The band gap of crystals of three elements and a search for a chosen value

Among 9 crystals of three elements, I searched for the one whose band gap is 4.4 eV, with a tolerance of 0.1 eV. I calculated the band gap for each candidate in turn using PBE0@PBE in GPAW. The crystal structures used here had already been relaxed with r2SCAN+rVV10.

I started from the known mean atomic mass of the candidates, listed below.

```
candidate  structure  mean atomic mass (u)
MgSnO2        P4/nmm                    44
GaBN2           Pmma                    27
Ge4TeSe3          Pm                    82
Mo4Te7Se        P3m1                   113
SrSnBr4       P4/nmm                    88
Ge7SnSe8          Cm                    79
GaBN2           Pmm2                    27
InBN2          P-62m                    38
W3MoTe8        P-6m2                   139
```

I chose the next candidate based on earlier results for crystals of three elements, where a higher mean atomic mass usually comes with a smaller band gap.

1. For SrSnBr4, the first candidate, I got a band gap of 4.1 eV.
2. Because the result was too low, I looked for a lower mean atomic mass and chose Ge7SnSe8 at 79 u. I got 2.1 eV.
3. For Ge7SnSe8, the value went in the wrong direction, which shows that the mean atomic mass alone does not decide the result. I kept on with the search. To bring the result up, I went to GaBN2 (Pmma), which has a lower mean atomic mass (27 u). Its result was 4.4 eV.

I took this crystal as the answer, having made three runs.